Among 15 films with (010) faces that contain tin, we look for a surface energy of 0.31 J/m² within 0.04 J/m², running PBE calculations in the unnamed code for one candidate at a time.

The table shows the mean nearest-neighbour distance of every candidate, taken from earlier calculations.

```
candidate        crystal structure    film  mean nearest-neighbour distance (Å)
SiGeSnN4(010)               P2_1/m   6.3 Å                                1.773
SnSiO4(010)                   Cmmm   9.8 Å                                1.863
CuAuSn2(010)                  Imm2  16.0 Å                                2.672
InSn(010)                     Cmme   4.6 Å                                3.164
Ge2SnTe2S(010)                  Cm   6.3 Å                                2.630
GeSnO4(010)                   Cmmm  10.0 Å                                1.956
NbSn2(010)                    Fddd   9.9 Å                                2.824
HfSnO4(010)                   Cmmm  13.8 Å                                2.036
Si3Ge4Sn2C(010)               Imm2   7.9 Å                                2.343
SnPb4Te2S3(010)               I4mm  12.5 Å                                2.858
CuSn4(010)                    Ccce  12.1 Å                                2.770
SnPbTe2(010)                  C2/m   6.9 Å                                3.140
GeSnSb2Te5(010)                 Cm   9.3 Å                                2.883
Sn3PbO8(010)                  Cmmm   6.9 Å                                2.052
Si6Ge2SnC3(010)                 Cm   5.4 Å                                2.016
```

Among films with (010) faces that contain tin, a larger mean nearest-neighbour distance mostly goes with a lower surface energy, according to earlier results. The search uses this to pick candidates. For SnSiO4(010), the first candidate, we get 1.14 J/m². The result is too high, so we move to a crystal with a larger mean nearest-neighbour distance: CuSn4(010), with 2.770 Å. It gives 0.32 J/m². This crystal meets the criterion, and the search closes.